For Ga2In3P5 (I-4m2), the strain along [100] under uniaxial stress yielding a density of 4.47 g/cm³ to within 0.01 g/cm³ is sought. PET-MAD-S 1.6 calculations with UPET 0.3.1 are used for this purpose. Runs could be performed at -2.4, -1.2, 0, +1.2 and +2.4 % only.

At -2.4 %, a value of 4.58 g/cm³ is obtained. 0 % was tried next, because the value so far was too high and stretching a crystal usually lowers its density. It gave 4.53 g/cm³. A linear estimate from the last two runs places the target near +2.9 %, so the closest available setting, +2.4 %, is used next and yields 4.47 g/cm³. The tolerance is therefore satisfied, and the search was completed after three runs.